## A target minimum direct gap among crystals of space group Imm2

The question is which of 12 crystals of space group Imm2 reaches a minimum direct gap of 2.6 eV, with a tolerance of 0.1 eV. r2SCAN calculations in GPAW test one candidate at a time. From earlier calculations, the formation energy of every candidate is already known.

```
candidate	formation energy (eV/atom)
Zn5SeS4	-0.973
Al3Sb2As	-0.377
Mg2CdSe2S	-1.274
NaLaTi2O6	-3.298
Cu2GeTeS2	-0.318
NaNO2	-0.920
ZrSi2Ge2C	0.048
Si3Sn2O10	-2.283
Al5AsP4	-0.728
Na3LiZn2S4	-1.116
Si5Sn	0.072
NaLaZr2O6	-3.468
```

For crystals of space group Imm2, earlier results show that the minimum direct gap is mostly smaller when the formation energy is higher, so the next candidate is chosen with that in mind. The search starts with Cu2GeTeS2, which gives 0.5 eV. That lies below the target. Choosing a lower formation energy leads to Si3Sn2O10, at −2.283 eV/atom, which gives 4.0 eV. By a straight line through the last two results, the target lies at a formation energy of roughly −1.497 eV/atom. Next is Mg2CdSe2S (−1.274 eV/atom), with a result of 2.6 eV. Its result matches the target of 2.6 eV within the tolerance, and the search stops after three runs.